## Which of the crystals that contain carbon comes closest to the wanted bulk modulus

The goal is a crystal with a bulk modulus of 240.39 GPa, within 8.00 GPa, from among 10 crystals that contain carbon. Each candidate is computed separately using PET-OMAD-S in UPET. The formation energy of each candidate is known from earlier calculations and is listed below.

```
candidate   structure  formation energy (eV/atom)
ZrTa2C3          Immm                       -0.82
HfTi5CN5         P3m1                       -1.79
HfTi2C3        I4/mmm                       -0.90
Si8Ge2SnC          P1                        0.16
Ge4C             C2/m                        0.34
TaNbC2           Imm2                       -0.26
Ti3V3Al2C4       P3m1                       -0.73
HfTa3C4        I4/mmm                       -0.80
Cs3RbPd2C4         Cm                        0.06
HfTi4CN4          R3m                       -1.76
```

Among crystals that contain carbon, a higher formation energy has mostly gone with a lower bulk modulus in earlier results. The choice of candidates follows this.

For the first candidate, HfTi5CN5, the calculated bulk modulus is 257.35 GPa.

The value lies above the target. Next comes HfTi4CN4, which has a higher formation energy, namely -1.76 eV/atom, and gives 251.62 GPa.

To bring the value down, a candidate with a higher formation energy is taken: HfTi2C3, at -0.90 eV/atom. The result is 242.38 GPa.

This crystal fulfils the condition. The search ends after three runs.